We now use the unnamed code and PBE to find out at what biaxial strain in its plane the film height of Sb2Te2Se (single layer) comes to 6.772 Å, allowing a tolerance of 0.020 Å. Runs are possible at 0, +1.2, +2.4 and +4.8 %, and at no other settings in between or beyond these.

At +2.4 %, the first run comes out at 6.926 Å. We are above the target, and we cannot tell from one result which way to go. A run at +4.8 % gives 6.758 Å. This lies within the tolerance, so the search is finished after two runs.